Among 9 crystals that contain ruthenium, the aim is a basal-plane Drude plasma energy of 8.301 eV (tolerance 0.200 eV). Candidates are calculated one by one using r2SCAN in the unnamed plane-wave code. Below, each candidate is given with its Fermi velocity from prior calculations.

| candidate | structure | mean Fermi velocity (×10⁵ m/s) |
|---|---|---|
| RuWN | R3m | 3.532 |
| Ta2CuRu | I4/mmm | 4.937 |
| CuRu3 | P-6m2 | 5.223 |
| Pt3Ru | P4/mmm | 3.769 |
| Co2RuMo | P4/mmm | 3.713 |
| TiTaRhRu | P4mm | 3.850 |
| IrRu | P-3m1 | 5.574 |
| IrRu3 | P-6m2 | 6.261 |
| AlCuRu2 | I-4m2 | 2.725 |

Among crystals that contain ruthenium, previous calculations indicate that those with a higher Fermi velocity tend to have a higher basal-plane Drude plasma energy. The search uses this trend. Starting with TiTaRhRu, we obtain a basal-plane Drude plasma energy of 5.093 eV. Too low: the next candidate needs a higher Fermi velocity. IrRu3, at 6.261 ×10⁵ m/s, yields 8.418 eV. After two runs, this crystal is identified as the one sought.